Finding the thickness of a hydrogen-capped film with (11-20) faces at which Ge (P6_3/mmc) reaches a target band gap

Calculations with PBE in Quantum ESPRESSO are used to locate the thickness of a hydrogen-capped film with (11-20) faces at which Ge (P6_3/mmc) has a band gap of 1.400 eV, within 0.100 eV. Calculations are available only at 4.1, 8.1, 12.2 and 16.2 Å.

Beginning at 4.1 Å, the calculation returns 2.651 eV.

A value that is too high at the extreme setting of the range leaves only one direction open. The search continued with 12.2 Å and obtained 0.855 eV.

The target lies between the results at 4.1 Å and 12.2 Å, so the next run is made at 8.1 Å, which lies between them. It gives 1.336 eV.

This lies within the tolerance, and the search ends after three runs.